One of 11 films that contain gallium is wanted whose ionisation energy is 4.8 eV within 0.1 eV. The ionisation energy comes from PBE runs in SIESTA, one crystal per run. For every candidate, the band gap is already available from previous calculations and is listed below.

```
candidate,crystal structure,film,band gap (eV)
TaGaO4(010),Pmc2_1,5.0 Å,3.312
GaAs(110),zinc blende,22.4 Å,0.648
ScGaIn2O6(11-20),P-6m2,5.1 Å,1.542
GaIn4As5(100),Imm2,4.3 Å,1.641
GaN(10-10),wurtzite,11.0 Å,1.484
GaCuS2(110),I-42d,5.7 Å,1.120
BaGa2As2(010),P2_1/c,15.2 Å,0.573
Ga3SbAs2(11-20),P3m1,6.3 Å,0.328
Ga2In3As2P3(010),Cm,8.3 Å,1.306
AlGaSbP(11-20),P3m1,4.1 Å,1.632
Al3GaSb4(11-20),R3m,11.0 Å,0.602
```

Earlier results for films that contain gallium show that those with a larger band gap mostly have a higher ionisation energy. This guides the choice of candidates. First run: GaIn4As5(100), giving 5.1 eV. Above the target. Next is GaN(10-10), whose band gap is smaller at 1.484 eV, with a result of 5.6 eV. The result for GaN(10-10) moved away from the target, against the rule of thumb, so the band gap is not all that matters. Since that is too high, Al3GaSb4(11-20), with a smaller band gap of 0.602 eV, is next. Result: 4.6 eV. From the last two results, a linear estimate puts the target near a band gap of 0.778 eV. The next candidate is therefore GaAs(110), with 0.648 eV. It gives 4.8 eV. This crystal matches the target value 4.8 eV, so the search stops after four runs.